At which shear strain between [11-20] and [0001] does the mean nearest-neighbour distance of Co3Pt2Re3 (P-6m2) reach 2.5650 Å, within 0.0010 Å? This is determined by calculations with PBEsol in VASP 6.6.1. No settings other than 0, +0.75, +1.5 and +2.25 % were considered in the calculations.

The first run, at 0 %, gives 2.5769 Å. A value that was too high was obtained in the first run, which used one of the two extreme settings. The remaining candidates all lay on one side, and +0.75 % was taken next. The result was 2.5719 Å.

A linear estimate through the last two results gives about +1.78 %. The closest available setting, +1.5 %, is used next and yields 2.5670 Å. The last step did not go far enough, although in the right direction. The next run is made at +2.25 %, yielding 2.5621 Å. Although 2.5650 Å is bracketed by the results for +1.5 % and +2.25 %, which are neighbouring settings, neither result is close enough to it. No finer setting is available. The best result is 2.5670 Å, for +1.5 %, and linear interpolation puts the target at about +1.81 %.